Using VASP with PBEsol, we search for the biaxial strain in the (0001) plane giving Ti3Co3SiGe2 (P-6) an in-plane stress of -6.0 GPa, within 0.6 GPa. Only the settings -2, -1, +1 and +2 % are available for runs.

At +2 %, the first result is 4.9 GPa. Next comes -1 %, chosen because more stretching needs more tensile stress and the value so far is too high. This run gives -2.9 GPa. A straight line through the last two runs reaches the target at about -2.2 %. The nearest available setting is -2 %, which gives -6.2 GPa. That is close enough to the target of -6.0 GPa, and the search stops here.